# Finding the share of Ru replaced by Ag that gives IrRu5 (P-6m2) a target lattice parameter c

Question: at which share of Ru replaced by Ag does the lattice parameter c of IrRu5 (P-6m2) reach 13.39 Å, within 0.03 Å? Calculations with PET-MAD-S 1.6 in UPET 0.3.1 answer it. Settings are limited to 0, 2.22, 5 and 20 %.

A first run at 5 % yields 12.96 Å. That is too low, and one run does not show which way to go, so a second run follows at 0 %: 12.89 Å. The last step moved away from the target, so the search turns to 20 %, on the other side. It gives 13.41 Å. With this result inside the tolerance, the search is complete. An interpolation between runs gives about 19.33 % for exactly 13.39 Å.